Target: an in-plane stress of -0.9 GPa for CsPbF3 (cubic perovskite), within 0.2 GPa. Setting to vary: biaxial strain in the (001) plane. Each value is calculated with PBE in GPAW. The setting is limited to a fixed set. It can take -2, -1, +1 and +2 %, and nothing in between.

The first run is at -2 %. It gives -2.0 GPa.

The current result is too low. We know that more stretching needs more tensile stress. So we move to -1 %. The result there is -0.9 GPa. Close enough. The search stops after two runs.